Screening crystals that contain sodium for a target minimum direct gap

The question here is which of 12 crystals that contain sodium has a minimum direct gap of 2.0 eV, within 0.3 eV, where the minimum direct gap is calculated with G0W0@PBE in VASP 6.6.1 one candidate at a time. The crystal structures used here had been relaxed beforehand with PBEsol. The mean atomic mass is already known for every candidate and is listed below.

| candidate | mean atomic mass (u) |
|---|---|
| Na2NbSbO6 (P4/mmm) | 36 |
| NaHF2 (I4/mcm) | 15 |
| NaNO2 (Imm2) | 17 |
| NaLi5P2 (P3m1) | 15 |
| Na2O (Pn-3m) | 21 |
| Na2SnPbI6 (P4/mmm) | 113 |
| NaLi2H3 (P-3m1) | 7 |
| NaCNO (R3m) | 16 |
| Na2PtCl6 (Fm-3m) | 50 |
| NaIO4 (I4_1/a) | 36 |
| Na2NiO2 (Immm) | 27 |
| Na3VO4 (I-42m) | 23 |

Earlier results for crystals that contain sodium show that those with a higher mean atomic mass mostly have a smaller minimum direct gap, and this guides which candidate to try next.

For NaCNO, the first candidate, the calculation yields 7.8 eV. The target lies below this value. The next crystal should have a higher mean atomic mass, and Na2PtCl6, at 50 u, is chosen. Its result is 3.8 eV. Because the result is too high, we choose Na2SnPbI6 next, whose mean atomic mass of 113 u is higher. Its value is 1.0 eV. The search ends here without a match. Going by the results so far and the rule that guided the search, the crystal we are after should have a mean atomic mass between 50 u and 113 u, but none of the candidates we have not yet tried falls in that range. The closest result came from Na2SnPbI6, at 1.0 eV.